Aim: the biaxial strain in the (001) plane that brings the mean nearest-neighbour distance of Zn4Te3S (P-43m) to 2.480 Å, within 0.001 Å. Method: PBE+D3(BJ) in CP2K 2026.2. I can run the calculations only at the following settings: -2.4, -1.6, -0.8 and 0 %.

Run 1 is at 0 %. It gives 2.486 Å.

The last run left the value too high. Given that stretching a crystal usually moves its atoms apart, the next setting should be −0.8 %. With it I get 2.480 Å. The result lies within the tolerance. I end the search after two runs.